The question addressed here is which shear strain between [110] and [001] brings the band gap of Si4SnC5 (I-4m2) to 1.03 eV, to within 0.01 eV, and it is answered by a series of PBE calculations with SIESTA. The setup permits computations at 0, +1.12, +2.25 and +3.38 %, and no further settings are included in the series.

At 0 %, the starting point of the search, the result is 1.13 eV. With the first run placed at the outermost setting and its result above the target, every remaining candidate lies on one side. The next step is +2.25 %, and it gives 1.08 eV.

The change moved the value toward the target without reaching it. The next run is therefore made further on, at +3.38 %, and yields 1.03 eV. This lies within the tolerance around the target of 1.03 eV, so the search ends here after three runs.

Below, the runs are listed one by one in the order in which they were made.

| strain (%) | band gap (eV) |
|---|---|
| 0 | 1.13 |
| 2.25 | 1.08 |
| 3.38 | 1.03 |